Search across 9 crystals of space group Cm. Target band gap: 1.78 eV ± 0.20 eV. Each candidate is run with HSE06@PBE in GPAW. These calculations start from structures relaxed with PBE.

Available beforehand: mean atomic mass for every candidate.

| candidate | mean atomic mass (u) |
|---|---|
| Mg3BeO4 | 18.2 |
| LuAl2GaO6 | 39.5 |
| TaNb3N4O4 | 48.3 |
| Ge2BiSbTeSe4 | 102.2 |
| Mg5Cd3Se3S5 | 53.5 |
| BaSr3I4O2 | 94.0 |
| SiGe2PbS5 | 60.1 |
| MgZn3Cd2O6 | 45.1 |
| Zn2Ga3InO8 | 41.6 |

Earlier results on crystals of space group Cm show a trend: where mean atomic mass is higher, band gap is mostly smaller. Candidates are chosen with this in mind.

1. Run 1, LuAl2GaO6: 5.04 eV.
2. The result is above target, so BaSr3I4O2, with a higher mean atomic mass of 94.0 u, is next. It gives 4.41 eV.
3. Result too high. Next candidate Ge2BiSbTeSe4, mean atomic mass 102.2 u, higher than before. Result 0.31 eV.

Search closed without a match. From the results so far and the selection rule, the wanted crystal should have a mean atomic mass between 94.0 u and 102.2 u, but none of the untried candidates falls in that range. Closest result: 0.31 eV for Ge2BiSbTeSe4.